Finding a crystal with a target elastic constant C11 among crystals of space group P3m1

I looked for a crystal among 12 crystals of space group P3m1 whose elastic constant C11 is 152.05 GPa to within 10.00 GPa, computing one at a time with PET-OMAD-S in UPET.

Here are the candidates with their volume per atom, taken from earlier calculations:

| candidate | volume per atom (Å³) |
|---|---|
| TaGe2Sn | 26.36 |
| YSc2In3N6 | 12.36 |
| Al2InSbP2 | 24.37 |
| GaAlP2 | 20.30 |
| Zn6CdHgS8 | 20.57 |
| TiSi3C4 | 10.99 |
| AlGaIn2Sb4 | 31.63 |
| SiGePbC | 19.70 |
| AlBiAsP | 27.39 |
| BeCd2Te2Se | 28.18 |
| Al2GaSb3 | 28.93 |
| In6Sb4AsP | 31.90 |

Earlier results for crystals of space group P3m1 show that a larger volume per atom mostly goes with a lower elastic constant C11, which guides the choice here. Al2InSbP2 goes first and gives an elastic constant C11 of 98.16 GPa. Fell short. Next, Zn6CdHgS8, whose volume per atom is smaller at 20.57 Å³, gives 105.30 GPa. Too low. A smaller volume per atom should help, so the next candidate is SiGePbC, with a volume per atom of 19.70 Å³. It gives 141.18 GPa. As the value fell short of the target, YSc2In3N6, whose volume per atom is smaller at 12.36 Å³, was calculated next and gave 335.21 GPa. Short answer: no hit. If the results so far and the search rule hold, the wanted crystal should have its volume per atom between 12.36 Å³ and 19.70 Å³, and the untried candidates all lie outside that range. Closest result: SiGePbC with 141.18 GPa.